The question is at which share of In replaced by Al the density of In6AsP5 (R3) reaches 4.603 g/cm³, within 0.100 g/cm³. I answered it with PET-OMAD-S calculations in UPET. Runs are restricted to the following settings: 0, 16.7, 50, 83.3 and 100 %.

Starting at 0 %, the result is 4.916 g/cm³. The opening run was at the limit of the settings and gave too high a value. All other settings are therefore on the same side, and 50 % came next. It returned 3.915 g/cm³. A straight line through the last two runs reaches the target at about 16 %. The nearest available setting is 16.7 %, which gives 4.614 g/cm³. That meets the target within the tolerance, and the search ends there.